Here, 8 crystals with the zinc-blende structure are candidates. One of them should have a minimum direct gap of 4.393 eV, within 0.100 eV. The candidates are calculated one by one with PBE0, using PySCF 2.15.1. Before these calculations, the structures had been relaxed with PBE. The table below gives the known mean atomic mass of every candidate.

| candidate | mean atomic mass (u) |
|---|---|
| BN | 12 |
| SnC | 65 |
| ZnSe | 72 |
| CdS | 72 |
| CdTe | 120 |
| CdSe | 96 |
| GaN | 42 |
| ZnTe | 96 |

For crystals with the zinc-blende structure, earlier results indicate that a higher mean atomic mass mostly goes with a smaller minimum direct gap. The candidates are chosen with this in mind. A first calculation is made for BN. It gives 11.234 eV. Too high a value is found. Next comes CdSe, whose mean atomic mass is higher, at 96 u. The result is 1.809 eV. The result is too low. A lower mean atomic mass is therefore sought. SnC is chosen (65 u), and it gives 2.837 eV. Too low a value is found. Next comes GaN, whose mean atomic mass is lower, at 42 u. The result is 3.368 eV. Among the untried candidates, none has a mean atomic mass between 12 u and 42 u. This interval is where the wanted crystal is expected, given the results so far and the search rule. The search is therefore ended without a hit. The closest value was 3.368 eV, for GaN.